Finding the right share of Sb replaced by Bi for a chosen lattice parameter a in Li3Sb (Fm-3m)

The goal is a lattice parameter a of 6.553 Å for Li3Sb (Fm-3m), give or take 0.008 Å. The question is what share of Sb replaced by Bi gets there. We use PBEsol calculations in VASP 6.6.1 to find out. Runs were possible at a fixed set of settings only. These were 0, 25, 50, 75 and 100 %.

At 75 %, the calculation gives 6.606 Å.

That is too high. One run does not show which way to go, so we try 25 %. It gives 6.528 Å.

A linear estimate puts the target at roughly 41 %. We try 50 %, the nearest setting, and get 6.568 Å.

The search ends without a match. The target of 6.553 Å lies between the results for 25 % and 50 %, two neighbouring settings. Neither result is within the tolerance. The closest is 50 %, with 6.568 Å. A straight line between the two results reaches the target at about 41 %.